Among 10 crystals that contain nitrogen, we want one with a minimum direct gap of 2.63 eV, give or take 0.10 eV. The calculations use vdW-DF3-opt1 in Quantum ESPRESSO 7.5 and treat one candidate per run. We start from the volume per atom of the candidates, taken from earlier calculations and collected in the table below.

```json
[
  {"candidate": "H5C5N3O", "structure": "P-1", "volume per atom (Å³)": 9.00},
  {"candidate": "BN", "structure": "Fmm2", "volume per atom (Å³)": 8.92},
  {"candidate": "GaN", "structure": "rock salt", "volume per atom (Å³)": 9.50},
  {"candidate": "Mg2PN3", "structure": "Cmc2_1", "volume per atom (Å³)": 10.87},
  {"candidate": "Mg2AsN3", "structure": "Cmc2_1", "volume per atom (Å³)": 12.20},
  {"candidate": "ZrCdN2", "structure": "P3m1", "volume per atom (Å³)": 13.80},
  {"candidate": "AlBN2", "structure": "Pmc2_1", "volume per atom (Å³)": 8.13},
  {"candidate": "Mg2SbN3", "structure": "Cmc2_1", "volume per atom (Å³)": 13.62},
  {"candidate": "InAlN2", "structure": "Pmc2_1", "volume per atom (Å³)": 12.87},
  {"candidate": "ZnGaNO", "structure": "Pmc2_1", "volume per atom (Å³)": 11.66}
]
```

To choose the next candidate, the workflow relies on earlier results for crystals that contain nitrogen: in these, a larger volume per atom mostly comes with a smaller minimum direct gap.

The first candidate is ZrCdN2, and its minimum direct gap comes out as 1.26 eV.

Since the value is too low, we pick Mg2AsN3, whose volume per atom is smaller at 12.20 Å³. The calculation gives 2.66 eV.

Its result is within the tolerance, so the search stops here with this crystal as the answer.